Using PBEsol in VASP, we search for the biaxial strain in the (001) plane at which the volume per atom of La2CoO4 (I4/mmm) lies within 0.020 Å³ of 13.140 Å³. The setting cannot be varied freely here, because results can be obtained at -1, 0, +1 and +2 % and at no other values.

A first calculation at +1 % yields 12.986 Å³. So far the value is too low. Since stretching a crystal usually gives it more volume, the next setting should lie on the side that corrects this, and we therefore try +2 %, which gives 13.137 Å³. This falls within the tolerance, and with it the search ends after two runs in all.